## Finding the strain along [010] under uniaxial stress that gives Ga2InN3 (Cm) a desired band gap

Calculations with HSE06@PBE in GPAW are used to determine the strain along [010] under uniaxial stress at which Ga2InN3 (Cm) reaches a band gap of 1.732 eV, allowing a deviation of 0.005 eV. The geometries were not relaxed anew here, but taken from an earlier relaxation with PBEsol. Calculations are available only at -3, -2, -1 and 0 %, so the answer can be given only in terms of these settings.

Starting at 0 %, the first run returns 1.756 eV. With the first run at one end of the range producing a value that was too high, only settings lying on one side were left to examine. Of these, -2 % came next, and the result was 1.702 eV. Drawing a straight line through the two most recent runs places the target at roughly -0.9 %, so the next run is made at the nearest available setting, -1 %, and gives 1.734 eV. With this value inside the tolerance, the search is complete, having taken three runs in total.